The task is to locate the pressure at which FeNi4Ru3 (R-3m) reaches a maximum atomic spin moment of 2.433 μB, with a tolerance of 0.010 μB. Calculations were done with PBE in VASP. Runs are available only at 0, 2.5, 5 and 7.5 GPa.

The first run, at 0 GPa, gives 2.552 μB.
Too high at the extreme setting means every candidate left lies on one side of it. The next run uses 2.5 GPa and returns 2.504 μB.
Since the last step moved toward the target without reaching it, the next run is at 5 GPa. Result: 2.456 μB.
Continuing in the same direction to 7.5 GPa yields 2.406 μB.
Since the results for 5 GPa and 7.5 GPa enclose the target of 2.433 μB and both lie outside the tolerance, no available setting works. Of the two, 5 GPa is closer, giving 2.456 μB. A straight line between them meets the target near 6.2 GPa.